The task is to find, among 10 crystals that contain titanium, one with a formation energy of -0.55 eV/atom within 0.09 eV/atom. Candidates are calculated one by one with LDA in VASP.

From earlier calculations, the candidates have the following values of volume per atom:

```
candidate                  volume per atom (Å³)
Ti4CN (I-4m2)                            12.424
TiRuO3 (R3c)                              9.767
TiGe2 (Fddd)                             15.263
TiSnO3 (cubic perovskite)                11.598
Ti2VCu3 (P3m1)                           12.741
ZrTiO4 (R-3m)                             9.773
TiSnPb2O6 (P4/mmm)                       12.500
Ti3NbSi4 (Pmmm)                          14.181
ZrTiSi4 (Pmmn)                           14.912
LaTiSi (I4_1md)                          22.544
```

Earlier results for crystals that contain titanium show that those with a larger volume per atom mostly have a higher formation energy. This guides the choice among the candidates. For the first candidate, ZrTiSi4, the formation energy comes out as -0.71 eV/atom. This is too low, so the next candidate has a larger volume per atom: TiGe2, at 15.263 Å³. It gives -0.53 eV/atom. The result lies within the tolerance, so this crystal is the one sought. The search took two runs.